Which pressure sets the density of TaAgRu2 (Heusler) to a given value

For TaAgRu2 (Heusler), I searched for the pressure that gives a density of 14.248 g/cm³ within 0.050 g/cm³, using PBEsol in VASP 6.6.1. There are no runs outside 0, 5, 10, 15 and 20 GPa, so intermediate settings cannot be checked.

I began at 0 GPa and got 13.509 g/cm³. The last value is too low, and pressure raises the density. The next setting is therefore 10 GPa, with a result of 14.020 g/cm³. The last two runs, joined by a straight line, reach the target at roughly 14.5 GPa. At 15 GPa, the nearest possible setting, the result is 14.253 g/cm³. The target was 14.248 g/cm³, and this result is within the tolerance, which ends the search.